## Searching crystals of space group R3m for a chosen formation energy

Which of 12 crystals of space group R3m has a formation energy of -0.71 eV/atom, within 0.05 eV/atom? To answer this, we calculate the formation energy with SevenNet-0 in SevenNet, one candidate at a time. Each candidate's volume per atom has been calculated before, and the values are summarised below.

```
candidate,volume per atom (Å³)
CuPSe2,22.8
Hf2NiPtGe2,18.2
MgInAsSe,28.5
In5SbAs2P2,29.6
GaB4AsP4,13.6
TiCrCN,9.1
Ge3Sn,26.9
CaZrNi2Sb2,20.9
Ge9Sn,25.0
Zn3GaInO6,12.3
NaHO,10.5
Si2GeC,14.8
```

In earlier results for crystals of space group R3m, the volume per atom and the formation energy have mostly risen together, so that a larger volume per atom usually means a higher formation energy. We follow this pattern when choosing the next candidate. Our first choice is Ge3Sn, and its formation energy turns out to be 0.04 eV/atom. This is above the target. A smaller volume per atom should help. Hf2NiPtGe2 has a volume per atom of 18.2 Å³, and its result is -0.82 eV/atom. A straight line through the last two results puts the target at a volume per atom of about 19.3 Å³. Of the remaining candidates, CaZrNi2Sb2 comes nearest, with 20.9 Å³, and gives -0.74 eV/atom. This matches the target within the tolerance, so this crystal is the one we were looking for.